Adjusting pressure to set the lattice parameter a of LaTaCd2N4 (I-4m2)

Target: lattice parameter a of LaTaCd2N4 (I-4m2) equal to 4.5692 Å, tolerance 0.0030 Å. Variable: pressure. Method: PBE. Program: SIESTA. Runs are available only at the following settings: 0, 3, 6 and 12 GPa.

The first run is made at 0 GPa and gives 4.5991 Å.
As pressure usually shortens the lattice parameters, a value that is too high indicates on which side to continue. The next run uses 6 GPa and yields 4.5700 Å.
This meets the target within the tolerance, which concludes the search.